ScAl2InO6 (R3): solving for the strain along [0001] under uniaxial stress that yields a given density

Goal of this workflow: a density of 5.03 g/cm³ (within 0.01 g/cm³) for ScAl2InO6 (R3), reached by adjusting the strain along [0001] under uniaxial stress. Each run is a SevenNet-0 calculation in SevenNet. You can choose from -4.5, -3, -1.5 and 0 %. Other settings cannot be run.

To begin, we calculate at 0 %. The result is 4.99 g/cm³. The current result is too low. It is known that stretching a crystal usually lowers its density, so the search continues with -3 %. This gives 5.08 g/cm³. Going by a straight line through the two latest results, the target should be at roughly -1.3 %. So we take -1.5 %, the nearest available, and obtain 5.03 g/cm³. This meets the target within the tolerance. The search took three runs in total.